Candidates: 10 crystals of two elements. Target elastic constant C11 381.01 GPa ± 4.00 GPa. One calculation per candidate, RPBE+D3, VASP 6.6.1.

From earlier calculations, volume per atom is already available for each candidate:

\begin{tabular}{lr}
\hline
candidate & volume per atom (Å³) \\
\hline
AlAs (wurtzite) & 23.182 \\
GaBi (zinc blende) & 33.061 \\
AlP (wurtzite) & 20.577 \\
AlSb (wurtzite) & 29.793 \\
AlN (wurtzite) & 10.501 \\
InSb (zinc blende) & 36.051 \\
GaSb (zinc blende) & 29.596 \\
InAs (zinc blende) & 29.333 \\
InN (zinc blende) & 16.131 \\
InP (zinc blende) & 26.248 \\
\hline
\end{tabular}

Earlier results for crystals of two elements show that a larger volume per atom mostly goes with a lower elastic constant C11. This guides the choice of candidates here. Run 1, InAs: elastic constant C11 68.26 GPa. This is too low, so the next candidate has a smaller volume per atom: AlN, with 10.501 Å³. It gives 378.42 GPa. Result for AlN: 378.42 GPa. Within tolerance. Search ends.